Locating a crystal with a given minimum direct gap among crystals of space group Immm that contain oxygen

For 14 crystals of space group Immm that contain oxygen, a minimum direct gap of 2.888 eV is sought, within 0.080 eV. One candidate at a time is calculated, using r2SCAN in GPAW. The formation energy of each candidate is known from earlier calculations. The values are listed below.

```
candidate	formation energy (eV/atom)
Sc2TaNbO8	-3.378
HfSi2SnO8	-2.644
HfSi2GeO8	-2.642
ZrSi2O6	-2.344
Lu2TaNbO8	-3.361
ZrHf2O6	-3.718
ZrGe2O6	-1.875
Zr3SiO8	-3.365
Hf3SiO8	-3.406
Sr2PdO3	-2.257
ZrHfSi2O8	-3.075
Y2TaNbO8	-3.366
HfTiSi2O8	-3.032
TiSi2GeO8	-2.610
```

It has been found for crystals of space group Immm that contain oxygen that, where the formation energy is higher, the minimum direct gap is mostly smaller. This guides the search.

A first calculation is made for ZrHf2O6. It gives 4.103 eV.

This is too high. So a crystal with a higher formation energy is taken next: ZrHfSi2O8, with −3.075 eV/atom. It gives 2.221 eV.

The target is placed at a formation energy of about −3.303 eV/atom by a straight line. The nearest candidate left is Lu2TaNbO8, with −3.361 eV/atom. It gives 2.860 eV.

This crystal is accordingly the one looked for, and no further crystals are examined.